I wanted to find which of 12 crystals of space group P4/mmm has a density of 5.0 g/cm³, within 0.3 g/cm³, calculating the density for one candidate at a time with SevenNet-l3i5 in SevenNet 0.13.0.

The candidates and their known mean atomic mass are as follows.

| candidate | mean atomic mass (u) |
|---|---|
| Rb2CdPbCl6 | 70.3 |
| SnPbBi2O6 | 84.0 |
| NiCu | 61.1 |
| MnIn2Ni4Re | 88.2 |
| TaCuIr2 | 157.2 |
| TiAl5CoMo | 42.2 |
| CaCuS2 | 41.9 |
| NiAuSn4 | 121.8 |
| Al8NiCuMo2 | 44.2 |
| Al5CuW2 | 70.8 |
| CaRuSeO2 | 50.4 |
| Ba2ZrHfO6 | 64.0 |

Earlier results for crystals of space group P4/mmm show that those with a higher mean atomic mass mostly have a higher density. I use this to guide the choice.

I began with NiCu, whose density I calculated as 9.0 g/cm³. To bring the value down, I picked CaCuS2, with a lower mean atomic mass (41.9 u), and got 3.5 g/cm³. By a linear estimate from the last two results, the target corresponds to a mean atomic mass near 47.1 u. The closest candidate left is Al8NiCuMo2, at 44.2 u. It gave 4.2 g/cm³. The result is below the target. Next came CaRuSeO2, with a higher mean atomic mass of 50.4 u, which gave 5.1 g/cm³. With this result inside the tolerance, I have found the crystal, after four runs.